Calculations with PBEsol+D3(BJ) in Quantum ESPRESSO 7.5, done for one candidate at a time, are used to find which of 12 crystals of two elements has a density of 7.00 g/cm³, within 0.60 g/cm³. Known values of mean atomic mass for all candidates:

<table>
<tr><th>candidate</th><th>mean atomic mass (u)</th></tr>
<tr><td>PdPt (R-3m)</td><td>150.75</td></tr>
<tr><td>MgS (zinc blende)</td><td>28.18</td></tr>
<tr><td>TiMo (Cmmm)</td><td>71.91</td></tr>
<tr><td>TiNi (CsCl type)</td><td>53.28</td></tr>
<tr><td>PbO (P4/nmm)</td><td>111.60</td></tr>
<tr><td>LiF (rock salt)</td><td>12.97</td></tr>
<tr><td>TiAl3 (I4/mmm)</td><td>32.20</td></tr>
<tr><td>PtSe2 (CdI2 type)</td><td>117.67</td></tr>
<tr><td>MgS (rock salt)</td><td>28.18</td></tr>
<tr><td>MnNi3 (Cu3Au type)</td><td>57.75</td></tr>
<tr><td>MgSe (zinc blende)</td><td>51.64</td></tr>
<tr><td>NiPt (P4/mmm)</td><td>126.89</td></tr>
</table>

Earlier results for crystals of two elements show that those with a higher mean atomic mass mostly also have a higher density. This guides the choice of candidates.

Starting with LiF, the calculation gives 2.77 g/cm³.

Since the result is too low, the next candidate has a higher mean atomic mass. MgSe, with 51.64 u, gives 3.38 g/cm³.

With the value below the target, TiMo is tried next for its higher mean atomic mass of 71.91 u. The result is 8.00 g/cm³.

According to a straight line through the last two results, the target corresponds to a mean atomic mass near 67.52 u. MnNi3, whose mean atomic mass of 57.75 u is closest among those left, yields 9.18 g/cm³.

With MnNi3, the result moved away from the target, so factors other than the mean atomic mass play a part. The search goes on. The next candidate, TiNi, has a lower mean atomic mass (53.28 u), as the last result was too high. It gives 6.97 g/cm³.

That is close enough to 7.00 g/cm³, so the search stops after five runs.